Search over pressure for a target volume per atom of TaGe2Pb2C (P3m1)

For TaGe2Pb2C (P3m1), the pressure is sought at which the volume per atom equals 22.32 Å³ to within 0.03 Å³. The runs were made in VASP with PBE. For this question, results can be obtained at 0, 0.5, 1 and 1.5 GPa only.

A first run was made at 1 GPa, giving 22.52 Å³. With the value so far being too high, the search is moved towards 1.5 GPa, because pressure lowers the volume per atom. This run gives 22.32 Å³. As the target is reached within the tolerance, the search is stopped. Two runs were made in all.